Searching crystals that contain cadmium for a given band gap

The aim is to find, among 12 crystals that contain cadmium, one with a band gap of 1.218 eV (tolerance 0.070 eV). Each candidate is calculated in turn with mBJ in VASP. Before these calculations, all crystal structures were relaxed with PBE. For guidance, the known mean atomic mass of every candidate is listed below.

```json
[
  {"candidate": "Sr2CdP2", "structure": "Ibam", "mean atomic mass (u)": 69.9},
  {"candidate": "CsRbCdSnI6", "structure": "Pm", "mean atomic mass (u)": 121.1},
  {"candidate": "ZnCdGeO4", "structure": "Pmma", "mean atomic mass (u)": 44.9},
  {"candidate": "Mg3Zn4CdSe8", "structure": "Pm", "mean atomic mass (u)": 67.4},
  {"candidate": "Zn2CdSe2S", "structure": "Cm", "mean atomic mass (u)": 72.2},
  {"candidate": "CdF2", "structure": "fluorite", "mean atomic mass (u)": 50.1},
  {"candidate": "Cd4HgTe5", "structure": "Imm2", "mean atomic mass (u)": 128.8},
  {"candidate": "CdZnS2", "structure": "P-4m2", "mean atomic mass (u)": 60.5},
  {"candidate": "MgZn2Cd2S5", "structure": "R3m", "mean atomic mass (u)": 54.0},
  {"candidate": "MgCd3Se4", "structure": "P3m1", "mean atomic mass (u)": 84.7},
  {"candidate": "Mg4CdSe5", "structure": "I-4m2", "mean atomic mass (u)": 60.4},
  {"candidate": "Cd3SeS2", "structure": "P3m1", "mean atomic mass (u)": 80.1}
]
```

Previous results for crystals that contain cadmium say that a higher mean atomic mass mostly means a smaller band gap, at least within this group. The search relies on that.

I started with Sr2CdP2. Result: 1.734 eV.

The result is too high. Cd3SeS2, whose mean atomic mass is 80.1 u and so higher, gives 2.052 eV.

Cd3SeS2 goes the wrong way relative to the trend. Mean atomic mass alone does not decide the outcome. Since the value is too high, a higher mean atomic mass is needed. MgCd3Se4, with 84.7 u, gives 2.147 eV.

MgCd3Se4 breaks the expected trend, which shows that mean atomic mass does not account for everything. Since the value is too high, a higher mean atomic mass is needed. CsRbCdSnI6, with 121.1 u, gives 1.441 eV.

Too high. Moving to a higher mean atomic mass, I ran Cd4HgTe5 (mean atomic mass 128.8 u) and got 1.214 eV.

That is close enough to 1.218 eV to be within the tolerance, so this crystal is the one sought.